Computational screening of crystals of space group R3m by maximum zone-centre phonon frequency without LO shift

We seek, among 17 crystals of space group R3m, a crystal whose maximum zone-centre phonon frequency without LO shift equals 678.64 cm⁻¹ to within 40.00 cm⁻¹. Each candidate is computed in turn with PET-OMat-S in UPET 0.3.1.

Known values of mean atomic mass for all candidates are given in the following table.

```
candidate   mean atomic mass (u)
Al4InSb5                    83.2
Co2NiIrSi8                  49.5
CsYBr2Cl2                   75.4
Li2CdSiGe2                  49.9
MgBe3HgS5                   41.2
Ti2Al3Co3                   44.2
BaZnTeSe                   102.3
Li5AlAgSn                   36.0
Co3Ni2Pd2                   72.4
SrSbH                       70.1
Al2Ga3P5                    41.8
AlIn4As2N3                  67.8
Cd2TeSe                    107.8
HfTi3WC5                    56.6
MgCd4Se5                    86.9
GdB3C3                      32.2
Mg2Cd3SeS4                  59.3
```

The choice of candidates relies on a trend from earlier results for crystals of space group R3m: a higher mean atomic mass mostly goes with a lower maximum zone-centre phonon frequency without LO shift.

For MgCd4Se5, the first candidate, the calculated maximum zone-centre phonon frequency without LO shift is 285.99 cm⁻¹. Since the value is too low, AlIn4As2N3 is tried next, having a lower mean atomic mass of 67.8 u. It yields 671.71 cm⁻¹. This crystal is the one sought, and the search ends after two runs.